## Adjusting biaxial strain in the (0001) plane to obtain a given minimum direct gap for Li2TaNbO6 (R3)

This section determines the biaxial strain in the (0001) plane at which Li2TaNbO6 (R3) attains a minimum direct gap of 3.596 eV, within 0.005 eV, using PBE calculations carried out in ABINIT 10.8.3. Calculations are available at -2, -1, 0, +1 and +2 % and at no other settings.

At 0 %, the starting point, the result is 3.554 eV. Too low as it stands, the result leaves open which direction to take, so a second calculation follows at −2 %. It yields 3.594 eV. The target of 3.596 eV is thereby met within the tolerance, after two runs in all.